I looked for the thickness of a film with (010) faces at which the mean nearest-neighbour distance of Li2O (Pnma) comes to 1.873 Å, within 0.003 Å, using PET-OMAD-S in UPET. We can only run the calculations at 4.6, 6.2, 7.7 and 9.3 Å.

I started at 9.3 Å, which gives 1.884 Å.
With the first run at the limit of the range giving a value that was too high, every remaining setting lies on one side of it. Next in line was 6.2 Å, which gave 1.858 Å.
The target lies between the results at 6.2 Å and 9.3 Å, so the next run is at 7.7 Å, between them. It gives 1.874 Å.
The result is within the tolerance. The search is finished after three runs.

The runs above, in the order they were done:

```
thickness (Å)	mean nearest-neighbour distance (Å)
9.3	1.884
6.2	1.858
7.7	1.874
```